For SnO2 (rutile), the share of Sn replaced by Ge was sought at which the mean nearest-neighbour distance equalled 1.9116 Å to within 0.0040 Å. The runs used rigid-ion Morse in LAMMPS. Calculations could be carried out only at 0, 25, 50, 75 and 100 %.

The first run, at 25 %, gave 1.9607 Å. Being too high, the first result alone did not indicate which way to move. A second run at 0 % gave 2.0393 Å.

Following a straight line through the last two points, the target was expected at about 41 %. The next run, at 50 %, gave 1.9140 Å. The result lay close enough to the target of 1.9116 Å, so the search stopped here.